Picking one of the crystals of space group Fm-3m by its formation energy

The goal is a formation energy of -4.096 eV/atom, within 0.200 eV/atom, among 12 crystals of space group Fm-3m. The candidates are calculated one by one with r2SCAN-L in VASP 6.6.1.

From previous calculations we already know the mean nearest-neighbour distance of each candidate. These values are listed here.

| candidate | mean nearest-neighbour distance (Å) |
|---|---|
| Au7Sn | 2.982 |
| CaHfF6 | 2.026 |
| CaSnF6 | 2.012 |
| LaMg3 | 3.221 |
| YMg3 | 3.137 |
| CaMg3 | 3.194 |
| CaTiF6 | 1.922 |
| SrMg3 | 3.296 |
| CaZrF6 | 2.046 |
| TiCu3 | 2.557 |
| Ti6AlSnC2 | 2.274 |
| Rh7Sn | 2.749 |

Among crystals of space group Fm-3m, a larger mean nearest-neighbour distance has mostly gone together with a higher formation energy in earlier results. We use this to choose the next candidate.

Starting with LaMg3, the formation energy is -0.151 eV/atom. The target lies below this value. The next crystal should have a smaller mean nearest-neighbour distance, and CaHfF6, at 2.026 Å, is chosen. Its result is -4.011 eV/atom. That matches the target of -4.096 eV/atom closely enough, and this crystal is the one the search was after.